The target is a formation energy of -0.4123 eV/atom for PdSbSe (P2_13), within 0.0030 eV/atom, and the setting to find is the share of Se replaced by Te. The runs used PET-MAD-S 1.6 in UPET 0.3.1. The available settings for runs are 0, 25, 50, 75 and 100 %, and no others.

Starting at 50 % gives -0.3935 eV/atom. Too high. One point does not tell which way to move, so the next run is at 75 % and gives -0.3796 eV/atom.

From a straight line through the last two points, the target falls at about 16 %. At 25 %, the nearest setting, the result is -0.4132 eV/atom. The result is within the tolerance. The search is finished after three runs.